Target: an effective hole mass of 1.546 mₑ, within 0.080 mₑ, among 12 crystals that contain germanium. Each candidate is calculated separately with PBEsol in SIESTA. Lattice parameters and atomic positions come from an earlier relaxation with r2SCAN.

For each candidate, the band gap from earlier calculations is as follows.

```
candidate	structure	band gap (eV)
Zn2GeSnO6	R3	1.9
Si4Ge5Sn	I-4	0.6
Mg2GeSnP4	I-4	1.5
ZrSiGe2O6	Pmm2	1.6
ZrGeO4	Pmmm	0.8
ZrHfGe2O8	P-1	2.4
Ti4NiPt3Ge4	R3m	0.8
ZnGeN2	Pna2_1	2.0
Si10GeSn	Cm	0.4
Cd2Ag4GeSnS8	Pm	0.5
Si11Ge	C2	0.5
Zn2Ge2SbAsP2	P1	0.5
```

The selection uses a trend seen in earlier results for crystals that contain germanium: a larger band gap mostly comes with a larger effective hole mass.

1. Mg2GeSnP4 is taken first. Result: 0.293 mₑ.
2. Below target, so the next choice is ZnGeN2, with a larger band gap of 2.0 eV. It yields 0.523 mₑ.
3. The value is below the target. The next candidate, ZrHfGe2O8, has a larger band gap (2.4 eV) and gives 1.925 mₑ.

Search ended without a match. From the results obtained and the search rule, the wanted crystal should have a band gap between 2.0 eV and 2.4 eV. No untried candidate falls in this interval. Closest result: ZrHfGe2O8, with 1.925 mₑ.